Which biaxial strain in the (0001) plane gives the wanted strain normal to the plane for AlN (wurtzite)

To find the biaxial strain in the (0001) plane that gives AlN (wurtzite) a strain normal to the plane of −0.6 % (within 0.1 %), I ran VASP with PBEsol at several settings. Keep in mind that the settings are limited to -2, -1, +1 and +2 %.

I began with a run at −2 %. It came out at 1.1 %. So far the value is too high. Since a crystal that is stretched in a plane usually gets thinner across it, the next setting should be +1 %. It gives −0.6 %. This lies within the tolerance of the target. The search took two runs.